This section describes a search for the pressure that brings the mean nearest-neighbour distance of Ga2InB3N6 (P3m1) to 1.6782 Å, within a tolerance of 0.0005 Å. All runs used PET-MAD-S 1.6 in UPET. The setting can take only the values 0, 1.5, 3 and 4.5 GPa, and no other values were available for the calculations.

We started at 3 GPa, which gives 1.6769 Å.

At this point the value is too low. It is known that pressure usually brings the atoms closer together. Following this, we chose 0 GPa, which gives 1.6823 Å.

The target therefore lies between the results at 0 GPa and 3 GPa, so the next run is at 1.5 GPa, between the two. It gives 1.6796 Å.

None of the settings reaches the target of 1.6782 Å within the tolerance. It lies between the results for the neighbours 1.5 GPa and 3 GPa. Of these, 3 GPa is closer, giving 1.6769 Å, and a straight line between the two results reaches the target at about 2.3 GPa.

All of the runs described in this section are summarized below, in the sequence in which they were performed.

| pressure (GPa) | mean nearest-neighbour distance (Å) |
|---|---|
| 3 | 1.6769 |
| 0 | 1.6823 |
| 1.5 | 1.6796 |